## Strain along [010] under uniaxial stress as a control on the uniaxial stress of MgSnO2 (P2_1/m)

We search for the strain along [010] under uniaxial stress that brings the uniaxial stress of MgSnO2 (P2_1/m) to -0.50 GPa within 0.04 GPa, using MACE-MPA-0 in MACE 0.3.16. Runs are available at -1, -0.5, +0.5 and +1 % and at no other setting.

Our first run uses +0.5 % and returns 0.21 GPa.

With the value too high, the study turns to the side that the physics favours, because more stretching needs more tensile stress. It runs -1 % and obtains -0.48 GPa.

The result lies within the tolerance, which ends the search after two runs.